Selecting from crystals of space group P3m1 by longitudinal speed of sound

To find a longitudinal speed of sound of 5.76 km/s within 0.10 km/s among 12 crystals of space group P3m1, candidates are calculated one at a time with SevenNet-l3i5 in SevenNet 0.13.0. The mean atomic mass of each candidate is already known:

| candidate | mean atomic mass (u) |
|---|---|
| ZnHgO2 | 74.49 |
| Hf3Nb3Al2C4 | 76.35 |
| TaMoAsC | 90.96 |
| GaInSb2 | 107.02 |
| MgCd2Hg3Se6 | 110.39 |
| CrWCN | 65.46 |
| GeSnPbC | 102.64 |
| NbWC | 96.25 |
| ZnCd2HgTe4 | 125.15 |
| HfNbAlC | 77.60 |
| Zn5CoO6 | 40.15 |
| Mg4MnS5 | 31.25 |

Among crystals of space group P3m1, a higher mean atomic mass has mostly gone with a lower longitudinal speed of sound in earlier results. The choice is guided by this. GeSnPbC comes first and gives 3.04 km/s. Since the result is too low, we turn to a lower mean atomic mass and take Mg4MnS5 (31.25 u). It gives 5.97 km/s. A straight line through the last two results puts the target at a mean atomic mass of about 36.37 u. Of those left, Zn5CoO6 (40.15 u) comes nearest and gives 5.74 km/s. After three runs, Zn5CoO6 meets the target with 5.74 km/s.